Using MACE-MPA-0 in MACE, I vary the share of C replaced by Si until the longitudinal speed of sound of TaC (rock salt) is 6.542 km/s to within 0.100 km/s. My runs have to be done at one of 0, 25, 50, 75 and 100 %.

The first run, at 75 %, gives 5.315 km/s.

That falls short of the target. I needed a second point to see the direction and took 50 %: 5.392 km/s.

Still short of the target after a step the right way. I tried 25 %, further on: 6.519 km/s.

Good enough: the result is within tolerance, and I made three runs in total.